The question addressed was at which biaxial strain in the (001) plane the density of W2MoSi6 (C222) attains 8.59 g/cm³, within 0.01 g/cm³. It was answered by PET-MAD-S 1.6 calculations performed with UPET 0.3.1. Runs are available at 0, +0.8, +1.6 and +2.4 % only.

The search was started at 0 %. The result was 8.79 g/cm³.

A value that is too high has been obtained up to this point. Since stretching a crystal usually lowers its density, the setting +1.6 % is selected next, and the result is 8.60 g/cm³. The target of 8.59 g/cm³ is thus met within the tolerance, and the search is ended after two runs.